### The maximum zone-centre phonon frequency without LO shift of BN (P-6m2) as we varied the biaxial strain in the (0001) plane

We used tblite 0.8.0 with GFN1-xTB to work out which biaxial strain in the (0001) plane gave BN (P-6m2) a maximum zone-centre phonon frequency without LO shift of 1089.6 cm⁻¹, allowing 8.0 cm⁻¹ either way. Only the settings 0, +1, +2 and +3 % are admissible for the calculations.

At +1 %, the starting point, the calculation gave 1196.1 cm⁻¹. That was too high, and from one run we could not tell which way to move, so we ran a second one at 0 %. It gave 1254.7 cm⁻¹. The linear estimate from the last two runs put the target at about +2.8 %, so we went to +3 %, the nearest available setting. That gave 1085.6 cm⁻¹. So +3 % did it, with 1085.6 cm⁻¹.